Among 11 crystals that contain tantalum, the one sought has a density of states near the Fermi level of 0.333 states/eV per atom, allowing 0.030 states/eV per atom. Its density of states near the Fermi level is obtained candidate by candidate with vdW-DF-cx in Quantum ESPRESSO. Relaxed structures served as input, obtained beforehand with r2SCAN.

For every candidate the mean atomic mass is already available:

| candidate | mean atomic mass (u) |
|---|---|
| TaWMoP3 (R3) | 92 |
| Ta2Mo2CN3 (P3m1) | 76 |
| TiTaCu2 (P-6m2) | 89 |
| TaAl6Cu (P4/mmm) | 51 |
| ZrTaCu2 (P-6m2) | 100 |
| ScTa5 (P-62m) | 158 |
| HfTaCu2 (P-6m2) | 122 |
| TaVN2 (Pmm2) | 65 |
| TaWMoN3 (R3) | 84 |
| TaWMoAs3 (R3) | 114 |
| TiTaAl6 (P4/mmm) | 49 |

In earlier results for crystals that contain tantalum, crystals whose mean atomic mass is higher mostly had a higher density of states near the Fermi level. The search follows this rule within the family.

The first candidate is TaVN2, with a density of states near the Fermi level of 0.093 states/eV per atom.

With the result too low, TaWMoP3 is chosen for its higher mean atomic mass of 92 u. It returns 0.494 states/eV per atom.

Linear estimate: a mean atomic mass near 81 u. The closest remaining candidate is TaWMoN3, at 84 u, with a result of 0.489 states/eV per atom.

Too high a value calls for a lower mean atomic mass. The candidate Ta2Mo2CN3, with 76 u, is calculated next and gives 0.323 states/eV per atom.

That value meets the target of 0.333 states/eV per atom, so this crystal is the one looked for.